## The volume per atom of InAuCl4 (C2/m) as a function of pressure

The question here is which pressure gives InAuCl4 (C2/m) a volume per atom of 25.0 Å³, within 0.1 Å³, and we settled it with PBE+D3(BJ) calculations in VASP. Calculations are available only at 0, 0.5, 1 and 2 GPa, so the answer is limited to these settings.

The search began at 1 GPa, where the value is 24.4 Å³.
So far the result is too low. Because pressure lowers the volume per atom, the search continued with 0.5 GPa and obtained 25.1 Å³.
This is within the tolerance, which ends the search after two runs.